# A search over the biaxial strain in the (001) plane for a chosen effective hole mass of KPH2SO3 (Cm)

Using LAK in VASP, we seek the biaxial strain in the (001) plane for which the effective hole mass of KPH2SO3 (Cm) comes to 5.978 mₑ, allowing a tolerance of 0.010 mₑ. Runs were possible at 0, +1, +2 and +3 % and at no other settings, which limits the question to these points.

A first calculation at +1 % gives 6.169 mₑ.

Since the value is too high and one point gives no direction, we try +2 % next, which yields 6.077 mₑ.

The straight line through the two latest points crosses the target at about +3.1 %, and the nearest available setting, +3 %, yields 5.985 mₑ.

This meets the target of 5.978 mₑ within the tolerance, and the search stops.